At which pressure does the band gap of CdTe (zinc blende) reach 0.711 eV, within 0.020 eV? We answer this with PW91 calculations in Elk. Before the calculations, each structure was relaxed using PBEsol. The calculations can be set up for the following settings and no others: 0, 1.5, 3 and 6 GPa.

The first run, at 3 GPa, gives 0.894 eV.

This is too high, and one run does not show which way to go. A second run at 6 GPa gives 1.045 eV.

Fitting a straight line to the last two results puts the target near -0.6 GPa. The run at 0 GPa, the nearest setting, gives 0.704 eV.

This meets the target of 0.711 eV within the tolerance, and the search stops.